The aim was to find the pressure at which the lattice parameter c of PbAs2O6 (P-31m) reached 5.426 Å, within 0.010 Å. Each run was a PET-OMat-S calculation in UPET. The calculations could be set up only at the following settings: 0, 2.5, 5, 7.5 and 10 GPa.

The first run, at 0 GPa, gave 5.569 Å.

The value so far was too high. Since pressure usually shortens the lattice parameters, the next run used 2.5 GPa, which gave 5.499 Å.

From the last two runs, a linear estimate placed the target near 5.1 GPa. The closest setting that could be used was 5 GPa, where the value was 5.433 Å.

The result matched the target of 5.426 Å within the tolerance, and no further runs were made.